## Solution: a crystal among crystals that contain nitrogen with a set minimum direct gap

The task is to find, among 16 crystals that contain nitrogen, one whose minimum direct gap is 1.19 eV to within 0.20 eV. Each candidate is calculated separately with AM05 in VASP 6.6.1.

The mean nearest-neighbour distance of the candidates, from earlier calculations, is as follows.

```
candidate    structure  mean nearest-neighbour distance (Å)
Sc3GaN4           R-3m                                 2.20
AlN        zinc blende                                 1.90
Ca6BiSbN2        Fm-3m                                 2.62
BN         zinc blende                                 1.56
ScAl2InN4         P2/m                                 2.11
SiGeN2O             Cm                                 1.70
BC2N              Pmm2                                 1.54
TiPN3             Amm2                                 1.70
YSc2InN4          Cmmm                                 2.30
Y3GaN4           P-43m                                 2.11
ScGa3N4          P-43m                                 1.98
AlBN2             P3m1                                 1.64
YSc2In2N5         R-3m                                 2.29
GaAl3N4          P-43m                                 1.90
ScAl2InN4       P4/mmm                                 2.14
Sc2AlInN4         Cmmm                                 2.16
```

In crystals that contain nitrogen, as earlier results show, the minimum direct gap is mostly smaller where the mean nearest-neighbour distance is larger. This points to which candidate to take. For the first candidate, GaAl3N4, the calculation gives 3.33 eV. The value exceeds the target, which points to a crystal with a larger mean nearest-neighbour distance. Sc3GaN4 has 2.20 Å, and its calculation gives 1.47 eV. A linear estimate based on the last two results points to a mean nearest-neighbour distance of about 2.25 Å. We take YSc2In2N5, whose mean nearest-neighbour distance of 2.29 Å is closest among those left, and get 1.11 eV. The search is therefore complete after three runs, and this crystal is the answer.